Calculations with MACE-MPA-0, run in MACE 0.3.16, were used to find the biaxial strain in the (001) plane that brings the mean nearest-neighbour distance of Ti8BiO7 (Cmmm) to 2.088 Å, allowing a deviation of 0.001 Å. Calculations for this entry are available only at -1.2, 0, +1.2 and +2.4 %.

The opening run is made at +1.2 % and comes out at 2.092 Å. The value so far is too high, and since stretching a crystal usually moves its atoms apart, the next setting to try is 0 %, which gives 2.088 Å. The result lies within the allowed deviation from the target, so the search ends after two runs.